**YInF6 (P4/mmm): the biaxial strain in the (110) plane required for a given strain normal to the plane**

The biaxial strain in the (110) plane at which the strain normal to the plane of YInF6 (P4/mmm) reaches 1.4 %, within 0.1 %, was determined by calculations with PBEsol in the unnamed code. The answer has to be looked for among -1.5, -0.75, +0.75 and +1.5 %, since runs are possible at these settings only.

A value of −1.4 % was obtained from the first run, at +1.5 %.

It is known that a crystal that is stretched in a plane usually gets thinner across it. With the current value too low, the search was therefore moved to −0.75 %, where 0.7 % was found.

A straight line through the last two runs reaches the target at about −1.50 %. The nearest available setting, −1.5 %, was run next and gave 1.4 %.

This lies within the tolerance, and the search was stopped after three runs.

All runs described above are listed below in the order in which they were made.

```
strain (%)  normal strain (%)
1.5                      −1.4
−0.75                     0.7
−1.5                      1.4
```